### Screening crystals that contain palladium by maximum atomic spin moment

The question is which of 14 crystals that contain palladium has a maximum atomic spin moment of 1.021 μB, to within 0.100 μB. We answer it with PBEsol calculations in VASP, one candidate at a time.

For each candidate, the mean nearest-neighbour distance is known from earlier calculations and appears in the table below.

```json
[
  {"candidate": "MnPdS2", "structure": "Pmm2", "mean nearest-neighbour distance (Å)": 2.299},
  {"candidate": "NiPd", "structure": "C2/m", "mean nearest-neighbour distance (Å)": 2.510},
  {"candidate": "CoPd4PtSi3", "structure": "Pm", "mean nearest-neighbour distance (Å)": 2.413},
  {"candidate": "Co5PdSiGe2", "structure": "Amm2", "mean nearest-neighbour distance (Å)": 2.287},
  {"candidate": "Fe2NiPdB4", "structure": "Pm", "mean nearest-neighbour distance (Å)": 1.964},
  {"candidate": "NiPd3", "structure": "P6_3/mmc", "mean nearest-neighbour distance (Å)": 2.651},
  {"candidate": "MnFeNi3Pd3", "structure": "P2/m", "mean nearest-neighbour distance (Å)": 2.556},
  {"candidate": "CoNi2Pd", "structure": "P3m1", "mean nearest-neighbour distance (Å)": 2.460},
  {"candidate": "Fe2Ni4PdPt", "structure": "Pm", "mean nearest-neighbour distance (Å)": 2.499},
  {"candidate": "Ni2CuAgPd2", "structure": "Amm2", "mean nearest-neighbour distance (Å)": 2.427},
  {"candidate": "Co2NiPd", "structure": "P2_1/m", "mean nearest-neighbour distance (Å)": 2.444},
  {"candidate": "VCoNi3Pd3", "structure": "P-4m2", "mean nearest-neighbour distance (Å)": 2.556},
  {"candidate": "MnPd", "structure": "C2/m", "mean nearest-neighbour distance (Å)": 2.648},
  {"candidate": "MnFe2Pd5Pt2", "structure": "P4mm", "mean nearest-neighbour distance (Å)": 2.642}
]
```

The choice follows a trend from earlier results for crystals that contain palladium: those with a larger mean nearest-neighbour distance mostly show a larger maximum atomic spin moment.

The search begins with Co2NiPd, which yields 1.746 μB. Being above the target, this points to a crystal with a smaller mean nearest-neighbour distance, and MnPdS2, at 2.299 Å, yields 3.533 μB. The calculation for MnPdS2 runs against the rule of thumb and moves away from the target, so factors besides mean nearest-neighbour distance play a role. We continue. Since the result is too high, the next candidate has a smaller mean nearest-neighbour distance. For Fe2NiPdB4 (1.964 Å), we obtain 0.465 μB. This is too low, so we turn to a crystal with a larger mean nearest-neighbour distance: Co5PdSiGe2, with 2.287 Å, gives 0.990 μB. This crystal therefore matches the target of 1.021 μB, and the search stops after four runs.